### Dependence of the maximum gap near the Fermi level of NaHO (P2_1/m) on the share of Na replaced by Ba and search for a target value

For NaHO (P2_1/m), the share of Na replaced by Ba is sought at which a maximum gap near the Fermi level of 2.492 eV is obtained, with a tolerance of 0.050 eV. All runs were carried out with PBEsol in the unnamed plane-wave code. The settings accessible to the calculations are restricted to 0, 6.25, 12.5 and 25 %.

Starting at 12.5 %, the calculation yields 1.986 eV.

A second run is required because the first value lies below the target and a single point does not indicate the direction. At 6.25 %, 2.486 eV is obtained.

Since the deviation from 2.492 eV is within the tolerance, this setting was accepted and the search was terminated after two runs.